## Selecting among crystals of three elements by their band gap

This page records a search among 9 crystals of three elements for a band gap of 2.83 eV (tolerance 0.09 eV). Each candidate was calculated individually with HSE06@PBE as implemented in GPAW. The geometries were taken from an earlier relaxation performed with rVV10. Each candidate is listed below together with its known mean atomic mass.

| candidate | structure | mean atomic mass (u) |
|---|---|---|
| GePbSe2 | Pmc2_1 | 109.4 |
| AlBN2 | Pmma | 16.5 |
| ZnSnS2 | P-6m2 | 62.1 |
| WMo3Se8 | P-6m2 | 92.0 |
| CdSn3O4 | P4mm | 66.6 |
| SrSnBr4 | P4/nmm | 87.7 |
| WMoO6 | P2_1/m | 47.0 |
| Ge2SeS | Pmn2_1 | 64.1 |
| WMoTe4 | Pmma | 131.7 |

For crystals of three elements, earlier results indicate that the band gap is mostly smaller where the mean atomic mass is higher. The choice of candidates follows this tendency.

1. A first calculation on AlBN2 yields 3.52 eV.
2. As the result exceeds the target, the search moves to a higher mean atomic mass. The next candidate, WMoO6 (47.0 u), yields 2.85 eV.

Since the value is within the tolerance, this crystal is identified as the one sought, and no further candidates need to be examined.